Search among crystals that contain aluminium for a specified formation energy

A crystal with a formation energy of -3.31 eV/atom, within a tolerance of 0.10 eV/atom, is sought among 9 crystals that contain aluminium. Calculations are performed one crystal at a time, with SevenNet-0 in SevenNet.

The following values of mean nearest-neighbour distance were taken from earlier calculations on the candidates.

| candidate | mean nearest-neighbour distance (Å) |
|---|---|
| Al5GaAs6 (P3m1) | 2.479 |
| LaYAl2O6 (R32) | 2.004 |
| GaAl3N4 (Cm) | 1.907 |
| Ba2TaAlO6 (Fm-3m) | 2.173 |
| AlIn5As3N3 (Cm) | 2.234 |
| LuAlBi2O6 (P4/mmm) | 2.105 |
| AlGa2In3Sb6 (C222) | 2.755 |
| Al3GaSb2As2 (P3m1) | 2.528 |
| VAlFe2 (Heusler) | 2.472 |

For crystals that contain aluminium, earlier results indicate that the formation energy is mostly higher where the mean nearest-neighbour distance is larger. The candidates are chosen on this basis. Starting with VAlFe2, a value of -0.43 eV/atom was obtained. As the last result is too high, LaYAl2O6, with a smaller mean nearest-neighbour distance (2.004 Å), was calculated next and gave -3.32 eV/atom. The target of -3.31 eV/atom is thereby met within the tolerance, and this crystal is identified as the one sought.